The task is to find, among 13 sheets that contain boron, a crystal whose minimum direct gap is 4.381 eV. A deviation of 0.100 eV is allowed. The calculations use LDA in CP2K, one crystal after another.

We already know the mean nearest-neighbour distance of every candidate from earlier calculations. The values are as follows.

```
candidate	form	mean nearest-neighbour distance (Å)
BP	single layer	1.834
AlBSb2	single layer	2.233
AlBCO	single layer	1.689
GaB3AsN3	single layer	1.555
BAs	single layer	1.926
BN	5 layers	1.438
GaBCO	single layer	1.744
AlBN2	single layer	1.524
B4PN3	2 layers	1.502
AlBP2	single layer	1.948
ScBCO	single layer	1.805
AlBAs2	single layer	2.036
InBCO	single layer	1.873
```

To choose, we look at earlier results for sheets that contain boron. There, a smaller minimum direct gap mostly goes with a larger mean nearest-neighbour distance.

The first candidate is AlBP2. Its minimum direct gap comes out as 1.722 eV. The value is below the target. The next candidate should have a smaller mean nearest-neighbour distance. We take B4PN3, whose mean nearest-neighbour distance is 1.502 Å. The result is 3.098 eV. Too low. We move to a smaller mean nearest-neighbour distance and choose BN (1.438 Å). This gives 4.355 eV. So this is the crystal we wanted. The search took three runs.